Adjustment of pressure to meet a lattice parameter a specification for LiFeAgTe2 (C2/m)

Target: a lattice parameter a of 7.466 Å for LiFeAgTe2 (C2/m), within 0.020 Å. The setting varied is pressure, and the lattice parameter a is calculated with PBEsol using VASP. Runs are available only at 0, 1.5, 3 and 6 GPa.

Run 1 was made at 0 GPa and gave 7.674 Å. The value so far is too high. Since pressure usually shortens the lattice parameters, the next run moves to 1.5 GPa, which gives 7.569 Å. The next setting comes from a straight line through the last two runs, which hits the target at roughly 3.0 GPa. Nearest available is 3 GPa, with 7.467 Å. That is within tolerance of the target, so the search stops here.

All runs described above are listed below in the order they were made.

```
pressure (GPa)  a (Å)
0               7.674
1.5             7.569
3               7.467
```